### Search over pressure for a target volume per atom of SnF4 (C2/c)

At which pressure does the volume per atom of SnF4 (C2/c) reach 11.550 Å³, within 0.050 Å³? PET-OMat-S+D3(BJ) calculations in UPET answer this. Only 0, 1, 2, 3 and 4 GPa are available as settings for the runs.

Starting point: 1 GPa, giving 11.805 Å³.

The value so far is too high. Since pressure lowers the volume per atom, the next setting is 3 GPa, which gives 11.343 Å³.

A straight line through the last two results points to roughly 2.1 GPa. We take 2 GPa, the nearest setting available, and get 11.523 Å³.

The result is close enough to 11.550 Å³, and the search ends here.